Adjusting thickness of a film with (100) faces to reach a target band gap for RbGeCl3 (P2_1/m)

The aim is to find the thickness of a film with (100) faces at which the band gap of RbGeCl3 (P2_1/m) reaches 4.906 eV, within 0.010 eV. This is determined with HSE06@PBE calculations in GPAW 26.7.0. Before the calculations, the structures were relaxed using PBEsol. Runs are available at 5.5, 10.9, 16.4 and 21.9 Å and at no intermediate or further settings.

A first run at 21.9 Å results in 4.631 eV.
The first run used a setting at one end of the available range, and the result was too low. Only settings on one side are therefore left, and 10.9 Å was run next. It gave 4.725 eV.
The last step went in the right direction but not far enough, so the next run is at 5.5 Å. It gives 4.910 eV.
The result is within the tolerance, which ends the search. In total, three runs were needed.